**Selection of a crystal with a given electron affinity from single layers**

Among 12 single layers, one with an electron affinity of 3.73 eV ± 0.20 eV is to be found. revPBE+D3(BJ) calculations in CP2K are made for one candidate at a time. All structures had been relaxed beforehand, with PBE+D3(BJ). From earlier calculations, the following values of band gap are available for the candidates:

| candidate | band gap (eV) |
|---|---|
| GeSnSe4 | 0.3 |
| BiSb3Te4Se2 | 0.8 |
| GeAsSe | 1.9 |
| In6Te2Se3S | 1.6 |
| HgSO4 | 2.3 |
| BiSbSe3 | 0.9 |
| Sb2S2O | 0.3 |
| BiSb3Te6 | 0.8 |
| BaSnF4 | 4.4 |
| GaSe | 2.1 |
| SrH4O3 | 5.1 |
| Sb2S3 | 1.4 |

The candidates were chosen with the help of a trend seen in earlier results for single layers: where the band gap is larger, the electron affinity is mostly smaller.

1. The search is started with Sb2S3. Its electron affinity is found to be 4.88 eV.
2. Since the value is too high, a larger band gap is looked for. GaSe (2.1 eV) is chosen and gives 3.68 eV.

This crystal matches the target of 3.73 eV within the tolerance and is taken as the result of the search.